Task: find the biaxial strain in the (001) plane at which BN (zinc blende) has a mean nearest-neighbour distance of 1.574 Å, within 0.001 Å. The runs use MACE-MPA-0 in MACE. We can run the calculation at -0.5, 0, +0.5 and +1 % only.

We begin at +1 % and get 1.582 Å. So far the value is too high. Since stretching a crystal usually moves its atoms apart, we move to 0 %. The result is 1.574 Å. This is within the tolerance of the target value. We stop here after two runs.